# Setting the biaxial strain in the (0001) plane to obtain a given band gap for TiAsCl (P3m1)

For TiAsCl (P3m1), we search for the biaxial strain in the (0001) plane that gives a band gap of 1.44 eV, within 0.02 eV, using HSE06 as implemented in VASP 6.6.1. The structures come from a prior relaxation with PBE+D3(BJ). We compute this quantity only at 0, +1, +2 and +3 %.

We start at 0 % and obtain 1.21 eV.

The search starts at one end of the range, where the value turns out too low. The remaining settings all lie on one side, and the run with +2 % returns 1.49 eV.

The runs at 0 % and +2 % enclose the target. A run at +1 %, in between, gives 1.37 eV.

The results for +1 % and +2 % enclose the target of 1.44 eV, but the available settings do not allow a closer approach. The nearest result comes from +2 % and equals 1.49 eV. Linear interpolation gives an estimate of about +1.6 % for the target.